At which share of Sn replaced by Ge does Sn2SeS3 (R-3m) reach a bulk modulus of 56 GPa, within 1 GPa? We answer that by running PET-OMAD-S calculations in UPET. We can only run it at 0, 25, 50, 75 and 100 %, so those are the settings to pick from.

Starting at 50 %, we get 44 GPa.

That's too low, and from one run we can't tell which way to go, so we try 75 %. It gives 48 GPa.

We're getting closer, but we need to go further. At 100 % we get 56 GPa.

That lands inside the tolerance around the target of 56 GPa, so we stop.

All the runs we just went through are collected below, in the order they were made.

```json
[
  {"share replaced (%)": 50, "bulk modulus (GPa)": 44},
  {"share replaced (%)": 75, "bulk modulus (GPa)": 48},
  {"share replaced (%)": 100, "bulk modulus (GPa)": 56}
]
```